**Tuning the volume per atom of BaFe2As2 (I4/mmm) by biaxial strain in the (001) plane**

At which biaxial strain in the (001) plane does the volume per atom of BaFe2As2 (I4/mmm) reach 19.34 Å³, within 0.02 Å³? Calculations with PBEsol in GPAW answer this. Runs are possible only at -1.2, 0, +1.2 and +2.4 %.

The first run, at 0 %, gives 19.05 Å³. So far the result is too low. Since stretching a crystal usually gives it more volume, the next run uses +2.4 %. The result is 19.34 Å³. This is within the tolerance of the target, 19.34 Å³. The search ends here, after two runs.